This search looked for a crystal among 11 crystals of three elements with a minimum direct gap of 3.72 eV, within 0.10 eV. The minimum direct gap was computed one candidate at a time, with PBEsol in FLEUR. Before the search began, the mean atomic mass of each candidate was known. It is given below.

```
candidate  structure  mean atomic mass (u)
CoSbS          P2_13                 70.92
MgZn5O6         P3m1                 37.27
Pb2SeS        P4/nmm                131.36
RbScO2          R-3m                 40.61
ZrSiO4          Cmmm                 30.55
NaSrSb         P-62m                 77.46
Cd4Te3Se        Pmm2                113.93
AlGa3P4        P-4m2                 45.01
AgGaS2           R3m                 60.43
LiGaO2      I4_1/amd                 27.17
Sc2InN3        I-4m2                 41.13
```

For crystals of three elements, earlier results had shown that a higher mean atomic mass mostly went with a smaller minimum direct gap. The next candidate was chosen with this in mind.

The search began with Cd4Te3Se. Its minimum direct gap came out as 0.46 eV. Because the result was too low, the search turned to a lower mean atomic mass. LiGaO2, with a mean atomic mass of 27.17 u, gave 3.72 eV. Since this was close enough to 3.72 eV, this crystal was the one looked for and the search ended after two runs.